Using VASP with SCAN, we calculate the band gap of 11 crystals that contain gallium, one at a time, looking for a value of 1.305 eV within 0.070 eV. The geometries come from an earlier relaxation with PBEsol.

The table below lists the mean atomic mass of each candidate, which is already known.

| candidate | mean atomic mass (u) |
|---|---|
| Ga2PN (Pmn2_1) | 46.1 |
| ScCrGa2 (P4/mmm) | 59.1 |
| GaAlP2 (Pmn2_1) | 39.7 |
| Al3GaIn3P7 (R3m) | 50.9 |
| Ga3AlN4 (Cm) | 36.5 |
| AlGa6As4P3 (R3m) | 59.9 |
| ScAlGaN3 (P3m1) | 30.6 |
| GaInSb2 (P-4m2) | 107.0 |
| Al2Ga2AsP3 (Pm) | 45.2 |
| ScZrGa2 (Pmmm) | 68.9 |
| GaAg2 (P-62m) | 95.2 |

Among crystals that contain gallium, a higher mean atomic mass has mostly gone with a smaller band gap in earlier results. This helps us decide which candidate to try.

1. Our first candidate, GaAlP2, gives 1.865 eV.
2. The value lies above the target, and the next choice is therefore Al3GaIn3P7, with a higher mean atomic mass of 50.9 u. Its result is 1.287 eV.

That is within the tolerance, so the search ends here after two runs.